**Search over biaxial strain in the (0001) plane for a specified mean nearest-neighbour distance of AlBiO3 (R3m)**

At what biaxial strain in the (0001) plane does AlBiO3 (R3m) have a mean nearest-neighbour distance of 1.948 Å, within 0.001 Å? This is determined by calculation, using PBE in VASP 6.6.1. For this study, calculations are possible at -3, -2, -1 and 0 % and at no other setting.

We began at 0 %, which gives 1.958 Å. It is known that stretching a crystal usually moves its atoms apart. As the present value is too high, the next run uses -2 %, which returns 1.948 Å. This meets the target of 1.948 Å within tolerance. The search is complete after two runs.